For MnFe (P4/nmm), the task is to find the biaxial strain in the (001) plane at which the mean nearest-neighbour distance comes to 2.3911 Å, give or take 0.0008 Å. The runs were done with PBEsol in VASP. One thing to be aware of is that the setting cannot be varied freely. Runs are possible at -1.5, 0, +0.75 and +1.5 % and at no other values.

At 0 %, the starting point, the result is 2.3820 Å.

The current result is too low, and stretching a crystal usually moves its atoms apart. Putting those two together, the next setting to try was +0.75 %. It gave 2.3863 Å.

A straight line through the last two runs reaches the target at about +1.59 %. The nearest setting available is +1.5 %, which gives 2.3913 Å.

Since this is within the tolerance, the search is finished, with three runs in total.